At which strain along [001] under uniaxial stress does Ba2LaNbO6 (C2/m) reach a volume per atom of 16.21 Å³, within 0.01 Å³? This is determined by calculations with vdW-DF-cx in SIESTA. Runs exist for -1.5, 0, +1.5 and +3 % only. Other settings are not covered.

The first run, at -1.5 %, gives 15.97 Å³. The current value is too low. Since stretching a crystal usually gives it more volume, the next setting is +1.5 %, which gives 16.12 Å³. The last two runs, joined by a straight line, give an estimate of +3.3 %. At +3 %, the nearest setting available, the result is 16.21 Å³. That lies within the tolerance, so no further runs are made.